## Finding the biaxial strain in the (110) plane that gives ZrN (rock salt) a chosen density

The question is which biaxial strain in the (110) plane brings the density of ZrN (rock salt) to 7.344 g/cm³, within 0.030 g/cm³. Runs with PBEsol in the unnamed plane-wave code are used to find it. Each calculation must use one of the settings 0, +1.5, +3 and +4.5 %. Settings outside this list are not available.

Starting at +3 %, the calculation returns 7.130 g/cm³. The last result was too low. The correction follows from the fact that stretching a crystal usually lowers its density. The next run was made at +1.5 %. This gave 7.266 g/cm³.

Following a straight line through the two latest results, the target should lie near +0.6 %. The run is made at 0 % and yields 7.410 g/cm³. No available setting gives a result within the tolerance. The target of 7.344 g/cm³ is bracketed by the neighbouring settings 0 % and +1.5 %. Of these, 0 % comes closest, with 7.410 g/cm³. A straight line through the two results meets the target at roughly +0.7 %.